We look for the biaxial strain in the (001) plane at which Zn6Te3Se2S (Pm) has an in-plane stress of −4.926 GPa, within 0.400 GPa, and run Stillinger-Weber calculations in LAMMPS 22 Jul 2025 to find it. A run is possible at -3, -1.5, +1.5 and +3 %, and at no setting in between or beyond.

We start at −1.5 % and obtain −2.278 GPa.

Because the value is too high and more stretching needs more tensile stress, the search chooses −3 % next. That run returns −4.901 GPa.

This value falls within the tolerance of the target, so the search ends here after two runs.